**Identifying a crystal with a specified minimum direct gap among crystals of space group Pm that contain nitrogen**

The question is which of 8 crystals of space group Pm that contain nitrogen has a minimum direct gap within 0.09 eV of 2.24 eV. LDA calculations in Quantum ESPRESSO 7.5 are done for one candidate at a time. The following table gives the known mean atomic mass of every candidate.

```
candidate   mean atomic mass (u)
Ge2SiN4                     32.8
YAlGa2N4                    38.9
Si2Ge3SnN8                  36.1
Si5GeN8                     23.2
SiGe5N8                     35.9
GeSn5N8                     55.6
GaAl3N4                     25.8
Hf5GeN8                     76.9
```

Earlier results for crystals of space group Pm that contain nitrogen show that those with a higher mean atomic mass mostly have a smaller minimum direct gap. This was used to guide the choice. The first calculation is for Ge2SiN4 and gives 3.18 eV. Since the value is too high, the next candidate should have a higher mean atomic mass. YAlGa2N4 (38.9 u) is chosen and gives 2.25 eV. This is the crystal being searched for, and the search ends after two runs.